This search looks for the share of Si replaced by Al that brings the lattice parameter a of CoSiGe (P4/nmm) to 3.83 Å within 0.01 Å. All runs use r2SCAN in VASP 6.6.1. Runs are possible only at the following settings: 0, 25, 50, 75 and 100 %.

Starting at 100 %, the calculation gives 3.99 Å.

Starting from an end setting gave a result that is too high. The search therefore proceeds in the one direction left open, to 50 %, where the result is 3.91 Å.

That step went the right way but not far enough, so the next run is at 0 %. It gives 3.83 Å.

Here the result falls within the tolerance around the target 3.83 Å, and the search ends.